The task is to determine the share of Cl replaced by Br at which the formation energy of AuCl (I4_1/amd) reaches -0.1758 eV/atom, within 0.0030 eV/atom. This is addressed by calculations with PBEsol in the unnamed plane-wave code. Only the following settings can be evaluated: 0, 25, 50, 75 and 100 %.

The first run, at 100 %, gives -0.1303 eV/atom. With the first run at the limit of the range giving too high a value, the remaining settings all lie on one side of it. Of these, 50 % is taken next. The result is -0.1627 eV/atom.

A linear estimate from the last two runs places the target near 30 %. The run is therefore made at 25 %, the closest available setting, and gives -0.1775 eV/atom. This is within the tolerance of the target, and the search ends.